**Searching crystals that contain antimony for a chosen elastic constant C33**

Among 13 crystals that contain antimony, one with an elastic constant C33 of 184.87 GPa, within 5.00 GPa, is wanted. The calculations are done with PET-OMat-S in UPET, candidate by candidate. The table below collects the mean nearest-neighbour distance of the candidates, taken from earlier calculations.

| candidate | structure | mean nearest-neighbour distance (Å) |
|---|---|---|
| Al2InSb2As | I-4m2 | 2.6442 |
| In4BSb2P3 | R3m | 2.5174 |
| AlGa5Sb6 | P31m | 2.6897 |
| Mn2PbSb | P-6m2 | 2.7824 |
| Al3SbAs2 | I-4m2 | 2.5331 |
| MgScBiSb | P4/nmm | 3.0686 |
| AlGa6Sb4As3 | R3m | 2.5629 |
| Al3Ga4Sb7 | R3m | 2.6917 |
| YAl2Ga4SbN8 | I-4m2 | 1.9852 |
| Ga3In3Sb2P4 | P3m1 | 2.5385 |
| B2SbAs | P-4m2 | 2.1624 |
| AlGa2In2Sb5 | I-4m2 | 2.7412 |
| CuIrSbAs | P3m1 | 2.5960 |

We can narrow the search with a trend seen in earlier results for crystals that contain antimony: those with a larger mean nearest-neighbour distance mostly have a lower elastic constant C33.

The first candidate is Mn2PbSb, with an elastic constant C33 of 78.91 GPa.

Too low. The next choice is YAl2Ga4SbN8, with a smaller mean nearest-neighbour distance of 1.9852 Å, and it yields 185.37 GPa.

This result meets the tolerance, so this crystal is the one we wanted.